One at a time, 12 films with (110) faces are examined with LAK in VASP to find a crystal whose ionisation energy comes to 7.47 eV, within 0.10 eV. All structures entered the calculations already relaxed, the relaxation having been done with r2SCAN.

The following table gives the band gap for every candidate, taken from earlier calculations.

```
candidate,crystal structure,film,band gap (eV)
InAs(110),zinc blende,10.7 Å,1.1
SrSe(110),rock salt,8.8 Å,2.4
BeSiAs2(110),I-42d,3.8 Å,1.6
BSi2As(110),I-42d,3.6 Å,0.4
HfSnO4(110),I4_1md,7.2 Å,3.0
Cs2PtBr6(110),Fm-3m,15.0 Å,1.7
ZnS(110),zinc blende,7.7 Å,3.3
NbN(110),I4_1md,5.1 Å,0.3
LiCl(110),rock salt,3.6 Å,5.9
AlN(110),zinc blende,7.8 Å,2.9
Nb2O5(110),C2/m,11.0 Å,2.8
ZnTe(110),zinc blende,17.1 Å,2.2
```

In films with (110) faces, as earlier calculations show, a larger band gap mostly coincides with a higher ionisation energy. The search takes this tendency as its guide.

The first candidate is SrSe(110), whose ionisation energy comes out as 4.45 eV. The result falls short of the target, and the search turns to a larger band gap. The choice is LiCl(110), at 5.9 eV, which yields 7.49 eV. This crystal fulfils the requirement, and no further candidates need to be examined.